Among 13 crystals of space group Cm that contain antimony, which one has a band gap of 0.199 eV, to within 0.040 eV? Each candidate is calculated in turn with LDA, using GPAW 26.7.0. Before these calculations, all structures were relaxed using r2SCAN. Each candidate is listed below together with its mean atomic mass, which is known in advance.

\begin{tabular}{lr}
\hline
candidate & mean atomic mass (u) \\
\hline
Ga3InSbAs3 & 83.8 \\
Ga3SbAs2 & 80.1 \\
Al4In2Sb3As3 & 77.3 \\
Al3SbAs2 & 58.8 \\
Al2Ga3InSb6 & 92.4 \\
Al3Ga3SbAs3P2 & 58.2 \\
Al2GaInSb4 & 90.7 \\
Ge2BiSbS5 & 70.7 \\
In6SbAs2P3 & 87.8 \\
In3SbAs2 & 102.7 \\
Cu3SbTeS3 & 67.0 \\
Al5GaSbAs3P2 & 51.1 \\
Ge3Sb2Te3S3 & 85.5 \\
\hline
\end{tabular}

For crystals of space group Cm that contain antimony, previous calculations suggest that as the mean atomic mass rises, the band gap tends to fall. We choose the next candidate on that basis.

First, Al2Ga3InSb6 is calculated, giving a band gap of 0.000 eV.

The result is below the target, so we move to a crystal with a lower mean atomic mass. We choose Ga3InSbAs3 (83.8 u), which gives 0.000 eV.

Since the value is too low, we try Al4In2Sb3As3, whose mean atomic mass is lower at 77.3 u. The result is 0.178 eV.

That matches the target of 0.199 eV within the tolerance, and the search is complete after three runs.